Task for AuSbAsCl (P3m1): tune the pressure until the lattice parameter a hits 3.62 Å, within 0.01 Å. All runs use PBE+D3(BJ) in GPAW 26.7.0. The setup allows runs at 0, 2, 4 and 6 GPa and at no other settings.

At 0 GPa the calculation returns 3.75 Å.

The current value is too high. Because pressure usually shortens the lattice parameters, the search continues with 2 GPa and gets 3.67 Å.

From the last two runs a straight line gives roughly 3.2 GPa. We take 4 GPa as the nearest setting. Result: 3.61 Å.

This is within the tolerance, so the search stops here.